To find a crystal with an elastic constant C11 of 118.1 GPa, within 3.0 GPa, candidates from a set of 13 crystals of space group P-3m1 are calculated one by one. The calculations use PBEsol in SIESTA. The following table collects the volume per atom of the candidates, as found in earlier calculations.

| candidate | volume per atom (Å³) |
|---|---|
| CaMg2As2 | 23.21 |
| SrAg2Se2 | 24.21 |
| KAu3Se2 | 25.93 |
| TiMoN2 | 9.66 |
| Cs3As2Cl9 | 28.09 |
| BaCd2As2 | 26.79 |
| Cd2SnS3 | 21.19 |
| BaHg2P2 | 24.85 |
| Mg3As2 | 21.40 |
| SnP | 25.10 |
| CaMg2Bi2 | 29.82 |
| AlIn2Sb3 | 26.31 |
| Hg2SnS3 | 21.35 |

Among crystals of space group P-3m1, earlier results suggest that the elastic constant C11 mostly falls as the volume per atom rises. The search uses this to choose the next candidate.

The first candidate is SrAg2Se2, and its elastic constant C11 comes out as 87.6 GPa. The last result is too low, so a crystal with a smaller volume per atom is next: CaMg2As2, whose volume per atom is 23.21 Å³. It gives 107.7 GPa. Too low, so the next choice is Mg3As2, whose volume per atom is smaller (21.40 Å³). The result is 105.5 GPa. The result for Mg3As2 moved away from the target, against the rule of thumb. So the volume per atom is not all that counts, and the search continues. To bring the result up, the search picks a crystal with a smaller volume per atom: Cd2SnS3 (21.19 Å³). It gives 117.6 GPa. This crystal meets the target of 118.1 GPa, which ends the search.